Calculations with PBE in VASP 6.6.1 are used to find the strain along [0001] under uniaxial stress at which Hg2TeSe (R3m) has a volume per atom of 33.960 Å³, to within 0.030 Å³. The choice is limited to -2, -1, 0, +1 and +2 %, because runs were possible only at these settings.

A first run at 0 % results in 33.832 Å³.

Up to this point the value was too low. It is known that stretching a crystal usually gives it more volume, so the search moved to +1 % and obtained 33.974 Å³. The result lies close enough to 33.960 Å³ to count as a match, and the search stopped here.